## Search among films with (10-10) faces for a given electron affinity

Which of these 9 films with (10-10) faces reaches an electron affinity of 1.436 eV within 0.100 eV? Running them in turn with r2SCAN in the unnamed plane-wave code.

Known from earlier runs: the band gap of each candidate. See the table.

```
candidate       crystal structure             film  band gap (eV)
LaYO3(10-10)                  R32            3.5 Å            3.7
MgTe(10-10)             NiAs type           18.1 Å            1.6
MgZnSe2(10-10)               R-3m            4.4 Å            0.3
Al2S3(10-10)                 R-3c            3.5 Å            3.5
GeSn(10-10)                 P-3m1  3.7 Å, H-capped            0.6
SiC(10-10)               wurtzite  5.4 Å, H-capped            3.9
InN(10-10)               wurtzite           15.3 Å            0.3
MgZnO2(10-10)                R-3m            4.3 Å            1.2
AlAgO2(10-10)            P6_3/mmc            5.0 Å            1.6
```

For films with (10-10) faces, a larger band gap mostly goes with a smaller electron affinity. That is from earlier results. We use it to pick the next candidate. Started with MgZnO2(10-10). Got 2.915 eV. Over target, so larger band gap next. Candidate Al2S3(10-10), band gap 3.5 eV. Result: 3.067 eV. Wrong direction with Al2S3(10-10), despite its band gap. Keep searching. Over target, so larger band gap next. Candidate SiC(10-10), band gap 3.9 eV. Result: 1.397 eV. The crystal we looked for is found. The search ends.